This search asks which strain along [010] under uniaxial stress gives WMo2S6 (Cm) a transverse strain of 0.139 %, within 0.030 %. The calculations are done with MACE-MPA-0+D3(BJ) in MACE. Runs can be done at -1.5, -0.75, +0.75 and +1.5 %, but not at any setting in between or beyond.

The search begins at -1.5 %, with a result of 0.334 %.

Physics helps here: a crystal that is stretched in one direction usually shrinks across it. As the current value is too high, we move to -0.75 %. The result is 0.155 %. This result is close enough, so no further runs are needed.